## Memo: biaxial strain in the (001) plane needed to reach a target volume per atom for InAs (zinc blende)

The task is to locate the biaxial strain in the (001) plane at which InAs (zinc blende) reaches a volume per atom of 28.38 Å³, with a tolerance of 0.03 Å³. Calculations were done with PBEsol in SIESTA. Only the following settings can be checked: -2.4, -1.6, -0.8 and 0 %.

The first run, at 0 %, gives 28.78 Å³. At this stage the value is too high. Given that stretching a crystal usually gives it more volume, −0.8 % is the setting to try. It returns 28.58 Å³.

From the last two points, a linear estimate places the target at about −1.60 %. The run at −1.6 %, the closest setting, returns 28.37 Å³. This lies within tolerance of the target of 28.38 Å³, and the search ends after three runs.

Run log, in chronological order:

```
strain (%)	volume per atom (Å³)
0	28.78
-0.8	28.58
-1.6	28.37
```